## A target minimum direct gap among crystals that contain strontium

Using PW91 in PySCF, we calculate the minimum direct gap of 12 crystals that contain strontium one at a time until one lies within 0.06 eV of 2.20 eV. The geometries used here come from earlier relaxations with PBEsol.

Each candidate's mean atomic mass is already available. The table lists it.

```
candidate          structure  mean atomic mass (u)
SrZrO3      cubic perovskite                 45.37
Sr2TaGaO6              Fm-3m                 52.19
SrTiO3      cubic perovskite                 36.70
Sr2ZrHfO6             P4/mmm                 54.09
SrCaTi2O6               P4mm                 31.94
BaSrTiSnO6              Pmm2                 48.75
Sr2GaSbO6              Fm-3m                 46.27
SrTi2PbO6               P4mm                 48.65
BaSrTi2O6               P4mm                 41.67
Sr2HfSnO6             P4/mmm                 56.84
BaSrZrTiO6              Pmm2                 46.00
Sr2HfTiO6               Amm2                 49.76
```

Within crystals that contain strontium, earlier results show that the minimum direct gap is mostly larger when the mean atomic mass is higher. Candidates are chosen with this in mind.

The search begins with Sr2HfTiO6, which gives 3.09 eV. We need a lower value and therefore a lower mean atomic mass. The next candidate, BaSrTi2O6 (41.67 u), yields 2.24 eV. This is the crystal the search was looking for.